Which of 11 crystals that contain selenium has a band gap of 0.659 eV, within 0.040 eV? We calculate the band gap one candidate at a time with MS2 in GPAW. Before the calculations, the structures were relaxed using r2SCAN+rVV10.

For all candidates, the mean atomic mass is known in advance:

```
candidate  structure  mean atomic mass (u)
SnPbSeS        P-6m2                 109.2
MoSe2       P6_3/mmc                  84.6
Ge2SeS        Pmn2_1                  64.1
GeSnSe4        P-3m1                  84.5
Ge2TeSe       Pmc2_1                  88.0
Sn4Se3S           Pm                  93.0
Ta3WTe7Se         Pm                 141.6
WMo3Te7Se         Pm                 120.3
Ge4Se3S           Pm                  69.9
PtSnSe4         C2/m                 104.9
Ga2Ge2Se5      P-3m1                  75.5
```

Earlier results for crystals that contain selenium show that those with a higher mean atomic mass mostly have a smaller band gap, which guides our choice among them.

Starting with Ge2SeS, we obtain a band gap of 1.105 eV. To bring the value down, the search moves to a higher mean atomic mass and takes Ge2TeSe (88.0 u), which gives 0.631 eV. This crystal is the one we were looking for, and the search ends here after two runs.